Target effective hole mass for Mg2SeS (R-3m): a search over the share of S replaced by Te

This section describes how I searched for the share of S replaced by Te at which the effective hole mass of Mg2SeS (R-3m) equals 0.400 mₑ within 0.003 mₑ, with calculations at the mBJ level in VASP. The crystal structures had been relaxed with PBEsol before these calculations. Only 0, 25, 50, 75 and 100 % can be used as settings.

A first run at 0 % results in 0.509 mₑ.

First run: an extreme setting, and the value is too high. There is nothing further out in that direction, so the search moves the other way. 50 % gives 0.408 mₑ.

Since the last step did not go far enough, I moved on to 75 % and obtained 0.400 mₑ.

This falls within the tolerance, which ends the search after three runs.